The question was which of 12 films that contain germanium comes to an ionisation energy of 4.905 eV, within 0.100 eV. I calculated the ionisation energy one candidate at a time with PBEsol in SIESTA. The crystal structures themselves had been relaxed beforehand with PBE. Each candidate's band gap was already available from earlier calculations, and the table below lists them.

```
candidate        crystal structure             film  band gap (eV)
Ge2BiSbTe5(010)                 Cm           12.3 Å          0.667
Ge2TeS(010)                     Cm            8.1 Å          0.921
Ge4Se5S3(100)                   C2           10.2 Å          1.258
GeSnO4(010)                 P2_1/c            9.4 Å          1.275
SiGeO4(100)                   P2_1            8.8 Å          1.190
Si2GeSnC2(010)                  Cm            3.5 Å          1.217
SiGe3(11-20)                   R3m  8.0 Å, H-capped          1.179
Si2GeN4(010)                P2_1/m            7.5 Å          0.863
Ge3C(11-20)                 P6_3mc            9.1 Å          0.184
Ag2GeS3(010)                Cmc2_1            3.5 Å          1.674
MgGeP2(110)                  I-42d            4.1 Å          1.312
Al4GeO8(001)                  C2/m           22.9 Å          1.781
```

In earlier results for films that contain germanium, the ones with a larger band gap mostly have a higher ionisation energy too, so I picked candidates with that in mind.

My first choice was Ge2BiSbTe5(010), and its ionisation energy turned out to be 4.740 eV. Since the result was below the target, I moved to Ge2TeS(010), with a larger band gap of 0.921 eV, and got 4.916 eV. That makes this crystal the one being looked for, and the search stops here.